Mean nearest-neighbour distance of AlGa2Sb2N (I-4m2) as a function of biaxial strain in the (110) plane

For AlGa2Sb2N (I-4m2), we look for the biaxial strain in the (110) plane that gives a mean nearest-neighbour distance of 2.370 Å within 0.001 Å. The mean nearest-neighbour distance is calculated with PET-MAD-S 1.6, using UPET. The available settings are -2, -1, 0, +1 and +2 %. Values between them cannot be run.

The first run, at +1 %, gives 2.377 Å. The next run uses 0 % and gives 2.371 Å. This choice follows from two facts: the value so far is too high, and stretching a crystal usually moves its atoms apart. No further runs are needed, because this value is within the tolerance. In total, the search took two runs.